The task is to find which of 9 crystals that contain aluminium has a maximum atomic spin moment of 1.1 μB, within 0.1 μB. We shall calculate the maximum atomic spin moment with MS2 in VASP 6.6.1, taking one candidate after another. Before these calculations, the crystal structures were relaxed with a different method, PBE.

Here is the density of states near the Fermi level of each candidate, as found in earlier calculations.

| candidate | structure | DOS within 0.2 eV of the Fermi level (states/eV per atom) |
|---|---|---|
| AlCo2Ni | P-6m2 | 0.700 |
| Al5CoAg2 | P-3m1 | 0.388 |
| AlCo | R-3m | 0.612 |
| Al2CoCu2 | R3m | 0.511 |
| Al2CoNi | P4/mmm | 0.274 |
| MnAlNiSn | F-43m | 0.518 |
| AlCo2Cu | P-6m2 | 0.440 |
| NdAlGe | I4_1md | 0.865 |
| AlCo2Ag | P-6m2 | 0.509 |

Among crystals that contain aluminium, a higher density of states near the Fermi level has mostly gone with a larger maximum atomic spin moment in earlier results, and this helps us decide what to try next.

1. The first candidate is MnAlNiSn. Its maximum atomic spin moment comes out as 3.6 μB.
2. Since the value is too high, we look for a lower density of states near the Fermi level. Al2CoNi has 0.274 states/eV per atom, and its result is 1.0 μB.

This lies within the tolerance, so we have found our crystal after two runs.